Which thickness of a hydrogen-capped film with (110) faces brings the band gap of SiC (zinc blende) to 2.476 eV? We accept anything within 0.050 eV. To find out, we run PBE in VASP 6.6.1. The atoms were not relaxed in these runs. That step had been done before, with PBEsol. There are runs at 6.2, 10.8, 15.4 and 20 Å. Those are the only settings we can use.

We start at 15.4 Å. The result is 1.677 eV. That is too low. One run does not tell us which way to go, so we try 20 Å. It gives 1.535 eV. We moved away from the target. Turning around, we run at 10.8 Å and get 1.806 eV. Right direction, too small a step. We push on to 6.2 Å. The result is 2.445 eV. This meets the target 2.476 eV within the tolerance. No more runs are needed.